Objective: find the strain along [001] under uniaxial stress at which the density of Fe2Ni3PdPt2 (Pmm2) reaches 13.094 g/cm³, within 0.008 g/cm³. Method: PBEsol calculations in VASP 6.6.1. The set of permitted settings is -4.5, -3, -1.5 and 0 %. Runs outside this set are not possible.

The search starts at -1.5 %, which gives 13.069 g/cm³. Status: too low. Because stretching a crystal usually lowers its density, the search moves to -4.5 %, which yields 13.146 g/cm³. Drawing a straight line through the last two points puts the target near -2.5 %. The run at -3 %, the closest available setting, gives 13.111 g/cm³. The results for the adjacent settings -3 % and -1.5 % enclose 13.094 g/cm³, yet each lies outside the tolerance. The closest result belongs to -3 % and amounts to 13.111 g/cm³. Joining the two results by a straight line gives an estimate of about -2.4 % for the target.